Finding the share of Nb replaced by Ta that gives NbP (I4_1md) the lattice parameter c I want

Which share of Nb replaced by Ta brings the lattice parameter c of NbP (I4_1md) to 11.4288 Å, within 0.0020 Å, can be answered with PBE calculations in SIESTA, and that is what was done here. Only 0, 25, 50, 75 and 100 % are available as settings for the runs.

The search begins at 100 %, which gives 11.4203 Å.

The first run used the setting at the very end of the range, and its result was too low, so the search continued with the settings on the only side left, beginning with 75 %. It gave 11.4282 Å.

That falls within the tolerance, so no further runs are needed.